**Finding the strain along [001] under uniaxial stress at which Cd2SeS (P-4m2) reaches a wanted minimum direct gap**

At which strain along [001] under uniaxial stress does the minimum direct gap of Cd2SeS (P-4m2) reach 1.788 eV, within 0.004 eV? We answer this with GLLB-SC calculations in GPAW 26.7.0. Before the calculations, the structures were relaxed using PBEsol. Runs can be performed at -1, 0, +1 and +2 %, but not at any intermediate setting.

A first run at −1 % gives 1.840 eV.

The first run used an end setting of the range and gave a value that is too high, so only settings on one side remain. We therefore continue with +1 %, which gives 1.788 eV.

The result falls within the tolerance, and no further runs are needed.